**Finding the share of As replaced by N at which GaInAs2 (P-4m2) reaches a target density**

At which share of As replaced by N does the density of GaInAs2 (P-4m2) reach 6.41 g/cm³, within 0.06 g/cm³? This section answers the question with PET-OMAD-S calculations in UPET. Calculations are available only at 0, 25, 50, 75 and 100 %.

The search starts at 50 %, where the result is 6.17 g/cm³. This is too low, and a single run does not show which direction raises it, so a second run is made at 0 %. It gives 5.46 g/cm³. A linear estimate from the last two runs places the target near 67 %. The closest setting that can be used is 75 %, and it yields 6.38 g/cm³. The result is close enough to 6.41 g/cm³ to lie within the tolerance, so the search stops here.